This search covers 11 crystals of space group P3m1. The target is a formation energy of -0.5498 eV/atom, with a tolerance of 0.0600 eV/atom, and I calculate the candidates singly with MACE-MPA-0 in MACE 0.3.16.

The candidates are listed below with their known values of mean atomic mass.

```
candidate,mean atomic mass (u)
Zn6TeS5,56.68
Zn6TeSe4S,72.32
Cu2SeS,59.53
YSc3Ga2N6,37.27
Ni2Pt2RuSi4,80.11
CrCoTeSe,79.38
InB5Sb4As2,67.15
GaB2Sb3,76.10
Ga2InP3,57.86
YZr2Hf,112.46
Ti2NbCN2,38.11
```

I used a trend from earlier results for crystals of space group P3m1. Those with a higher mean atomic mass mostly also have a higher formation energy.

First I calculated Zn6TeS5, and the formation energy is -0.7215 eV/atom.

The value is below the target. I therefore chose InB5Sb4As2, with its higher mean atomic mass of 67.15 u, and got 0.3107 eV/atom.

A straight line through the last two results puts the target at a mean atomic mass of about 58.42 u. Of the remaining candidates, Ga2InP3 comes nearest (57.86 u), and it gives -0.3330 eV/atom.

None of my three runs produced the crystal I was after. The results and the search rule place its mean atomic mass between 56.68 u and 57.86 u, and no untried candidate on my list has a value there. The closest was Zn6TeS5, with -0.7215 eV/atom.